Matching a chosen minimum direct gap among crystals with the half-Heusler structure: a worked exercise

Exercise: search 10 crystals with the half-Heusler structure for a minimum direct gap of 1.55 eV. The tolerance is 0.04 eV. We calculate one candidate at a time with TPSS in VASP. The mean atomic mass of each candidate is already known. It is listed below.

```
candidate  mean atomic mass (u)
NbFeSb                    90.17
NbRuSb                   105.25
TaRuSb                   134.59
LiZnP                     34.43
LiZnAs                    49.08
LiZnN                     28.78
TaFeSb                   119.52
VFeSb                     76.18
TiPtGe                   105.19
LiZnSb                    64.69
```

We can use a trend found in earlier results for crystals with the half-Heusler structure. In these crystals, the minimum direct gap is mostly larger where the mean atomic mass is higher. That guides our choice.

We start with TaRuSb. The calculation gives 1.86 eV. The last result lies above the target. We pick NbRuSb, since its mean atomic mass of 105.25 u is lower. Its result is 1.47 eV. The last result lies below the target. We pick TaFeSb, since its mean atomic mass of 119.52 u is higher. Its result is 1.57 eV. This lies within the tolerance. The search therefore stops at this crystal.